The aim is to find, among 14 crystals of space group Pm, one with a density of 4.26 g/cm³ to within 0.30 g/cm³. I compute the density for one candidate at a time using PBE in CP2K.

Each candidate's mean atomic mass is known in advance, as listed in the following table.

| candidate | mean atomic mass (u) |
|---|---|
| GaIn3N4 | 59 |
| PdPt3Si3Ge | 106 |
| Ta2NbCN2 | 82 |
| NiPd2IrSi4 | 72 |
| BaSrAl2As2 | 71 |
| Zn2Cd2Se3S | 78 |
| Hf2GeN4 | 69 |
| CoPd2PtSi4 | 72 |
| AlGaTl4Sb6 | 137 |
| Li2SbH2Cl | 29 |
| Si11Ge5 | 42 |
| Ni2Pt2Si3Ge | 83 |
| Ge3P2N2 | 44 |
| PdIrSiGe | 100 |

Among crystals of space group Pm, a higher mean atomic mass has mostly gone with a higher density in earlier results, and I rely on this to choose among the candidates.

The first candidate is AlGaTl4Sb6, for which I obtain 6.28 g/cm³.

With the result above the target, I move to PdPt3Si3Ge, whose mean atomic mass of 106 u is lower. The calculation gives 11.19 g/cm³.

Contrary to the rule of thumb, PdPt3Si3Ge lies further from the target, which shows that the mean atomic mass alone does not decide the outcome. Since the value is too high, the next candidate should have a lower mean atomic mass. I take Si11Ge5 (42 u), which yields 3.26 g/cm³.

Drawing a straight line through the two most recent results, I place the target at a mean atomic mass of about 50 u. Among those left, Ge3P2N2 (44 u) lies nearest and gives 4.36 g/cm³.

This crystal is the one sought, as its value is close enough to 4.26 g/cm³ to meet the tolerance.